Target: a minimum optical phonon frequency of 186.28 cm⁻¹ for MoGe2 (I4/mmm), tolerance 0.50 cm⁻¹. Variable: biaxial strain in the (001) plane. Calculations: PBE in VASP. The set of permitted settings is -0.5, 0, +0.5 and +1 %. Runs outside this set are not possible.

A first calculation at 0 % returns 182.88 cm⁻¹. With the value too low and no direction yet known, the next setting is +0.5 %. Result: 179.30 cm⁻¹.

By a linear estimate, the target lies at about -0.47 %. Running at the nearest available setting, -0.5 %, gives 186.30 cm⁻¹. This is within tolerance of the target, and the search ends.